I looked for the biaxial strain in the (001) plane that brings the band gap of CsTlAs2F12 (P-1) to 6.069 eV, within 0.010 eV, using HSE06@PBE in GPAW. The structures themselves come from an earlier relaxation with PBE, not with the method used here. Keep in mind that runs are only possible at -3.6, -2.4, -1.2 and 0 %, so the answer has to be one of those settings.

At 0 %, the first calculation comes out at 6.220 eV.
That first value was too high, and because it came from the setting at the edge of the range, there's just one direction left to try. −1.2 % came next and gave 6.138 eV.
A straight-line fit to the last two runs points to about −2.2 %. The nearest setting is −2.4 %, with a result of 6.064 eV.
That sits within the tolerance of the target, so no further runs are needed. Total: three runs.